To find the strain along [001] under uniaxial stress at which the band gap of La2Zr2O7 (Fd-3m) comes to 5.711 eV, give or take 0.008 eV, I did a series of HSE06@PBE runs in GPAW. Structure relaxation was done earlier with PBEsol, and I kept those structures here. Runs are possible at -2.4, -1.6, -0.8 and 0 % and at no other settings.

I began with −2.4 % and got 5.551 eV.

Since the starting setting was already an extreme one and the result was too low, I could only move in one direction. The next run, with −1.6 %, gives 5.608 eV.

Drawing a straight line through the last two results puts the target near −0.15 %. So next is 0 %, giving 5.710 eV.

That is within the tolerance, so the search ends here.